Which of 11 crystals of space group Pnnm has a mean nearest-neighbour distance of 2.36 Å, within 0.03 Å, was determined by calculating the mean nearest-neighbour distance of the candidates one by one with SevenNet-l3i5 in SevenNet. For each candidate, the mean atomic mass is already known and is given in the table below.

```
candidate,mean atomic mass (u)
OsS2,84.78
CuPtGe2,100.97
Ba2SO,80.68
FeSe2,71.26
InHO2,36.96
FeSb2,99.79
GeC,42.32
ZrMoN2,53.80
RuSb2,114.86
FeTe2,103.68
La4S3N2,75.54
```

Earlier results for crystals of space group Pnnm show that those with a higher mean atomic mass mostly have a larger mean nearest-neighbour distance. This trend was used to guide the choice of candidates.

Initially, CuPtGe2 was calculated, and its mean nearest-neighbour distance was found to be 2.57 Å.

This result is too high, so a crystal with a lower mean atomic mass was chosen next: OsS2, whose mean atomic mass is 84.78 u. It gave 2.34 Å.

Agreement within the tolerance was thereby obtained, and the search among the crystals was ended after two runs.